For Al11InO17 (P6_3/mmc), the biaxial strain in the (10-10) plane yielding a mean nearest-neighbour distance of 1.834 Å to within 0.001 Å is sought. PBEsol calculations with the unnamed plane-wave code are used for this purpose. No settings other than -1, 0, +1 and +2 % were available for the calculations.

The search is started at +2 %, where 1.846 Å is obtained. Because stretching a crystal usually moves its atoms apart and the current value was too high, +1 % was chosen for the next run, giving 1.840 Å.

From a straight line through the two most recent results, the target is expected at about 0.0 %. At 0 %, the nearest available setting, 1.835 Å is obtained. The result falls within the tolerance, and the search was terminated at this point.